Finding a chosen extinction coefficient at 589 nm among crystals of three elements

The aim is to find, among 10 crystals of three elements, a crystal whose extinction coefficient at 589 nm is 1.814, to within 0.100. Candidates are calculated one after the other using r2SCAN in VASP 6.6.1. The table below lists the band gap of each candidate, taken from earlier calculations.

| candidate | band gap (eV) |
|---|---|
| ZnPb3Se4 (Pm-3m) | 0.0 |
| In6FeOs (Pmn2_1) | 0.5 |
| VTlF8 (Amm2) | 2.1 |
| CaWS4 (I4_1/a) | 1.2 |
| Ba3PdO4 (I4/mmm) | 2.4 |
| Ag4TeS5 (I4/m) | 0.0 |
| CdWSe4 (Pnc2) | 0.0 |
| CaHF (P4/nmm) | 3.1 |
| Mg4SeO3 (Pm-3m) | 4.1 |
| HfGeO3 (cubic perovskite) | 1.8 |

In earlier results for crystals of three elements, the ones with a larger band gap mostly had a lower extinction coefficient at 589 nm. This serves as a guide for the search.

1. The first crystal calculated is ZnPb3Se4. Its extinction coefficient at 589 nm is 2.400.
2. That is above the target. Next comes In6FeOs, with a larger band gap of 0.5 eV, and it gives 1.858.

The result falls within the tolerance, so this crystal is the answer and no more candidates need checking.